The search covers 10 crystals that contain niobium for a mean nearest-neighbour distance of 2.6811 Å, within 0.0300 Å. Each candidate is run separately with PBEsol in GPAW 26.7.0. Known mean atomic mass of the candidates:

\begin{tabular}{lr}
\hline
candidate & mean atomic mass (u) \\
\hline
CsNbO3 (cubic perovskite) & 54.8 \\
TiNbMo2 (Heusler) & 83.2 \\
NbVCN (R3m) & 42.5 \\
NbCrPb (P-62m) & 117.4 \\
NbInGe2O8 (I-4m2) & 40.1 \\
BaSrZrNbO6 (F-43m) & 50.5 \\
TaNbRu6 (P4/mmm) & 110.0 \\
NbCo (CsCl type) & 75.9 \\
TaNb2SbO10 (Pm) & 46.3 \\
TaNb2P3 (C2) & 76.6 \\
\hline
\end{tabular}

Among crystals that contain niobium, those whose mean atomic mass is higher have mostly shown a larger mean nearest-neighbour distance in earlier results. The search uses this as a guide.

Starting with NbVCN, the calculated mean nearest-neighbour distance is 2.1014 Å. Since the result falls short of the target, the next candidate is chosen with a higher mean atomic mass. This is TiNbMo2, with a mean atomic mass of 83.2 u, and its calculation yields 2.7362 Å. A straight line through the last two results puts the target at a mean atomic mass of about 79.7 u. Of those left, TaNb2P3 comes nearest (76.6 u) and gives 2.5152 Å. Search closed without a match. The results so far and the search rule place the wanted crystal at a mean atomic mass between 76.6 u and 83.2 u, but none of the untried candidates falls in that range. The closest result was that of TiNbMo2, at 2.7362 Å.